We want the thickness of a film with (110) faces at which TiCo (CsCl type) has a mean nearest-neighbour distance of 2.5020 Å, within 0.0070 Å. The calculations for this are done with PET-OMat-S in UPET. The available settings are 4.2, 8.3, 12.5 and 16.6 Å, and runs can only be done at these values.

We start at 8.3 Å and get 2.4746 Å.

Since the value is too low and we do not yet know which way to go, we add a run at 12.5 Å, which gives 2.5064 Å. Good, that lies within the tolerance of the target value. The search ends here.